## Search over share of Sn replaced by Ta for a target maximum gap near the Fermi level of ZnSnO3 (R-3)

The question addressed is at which share of Sn replaced by Ta the maximum gap near the Fermi level of ZnSnO3 (R-3) reaches 3.346 eV, within 0.010 eV. This is answered by HSE06 calculations in VASP 6.6.1. Prior to these calculations, all structures were relaxed with r2SCAN. For this question, results can be obtained at 0, 7.14, 12.5 and 25 % only.

A first run was made at 12.5 %, giving 3.205 eV.
A second run at 7.14 % was needed, because the value was too low and one run alone gives no direction. It yielded 3.251 eV.
Since the last step moved in the right direction but fell short, a run further on, at 0 %, was made and gave 3.346 eV.
The search was completed after three runs: 0 % gives 3.346 eV, which meets the target.